## Adjusting the lattice parameter a of Hf2TiO6 (P-3m1) by pressure

For Hf2TiO6 (P-3m1), the task is to locate the pressure that gives a lattice parameter a of 3.484 Å, with a tolerance of 0.004 Å. The runs are done with PBEsol in VASP. Runs exist for 0, 5, 10, 15 and 20 GPa and for no other settings, so the question has to be answered on this grid.

The first run, at 5 GPa, gives 3.495 Å.

As pressure usually shortens the lattice parameters, and the present value is too high, the search moves towards 10 GPa. With this setting we obtain 3.476 Å.

Since 5 GPa and 10 GPa are adjacent settings and the target of 3.484 Å lies between their results, the search cannot be refined any further. Neither result is within the tolerance. We report 10 GPa as the closer one, with 3.476 Å. Drawing a straight line between the two results, the target would be reached at about 7.9 GPa.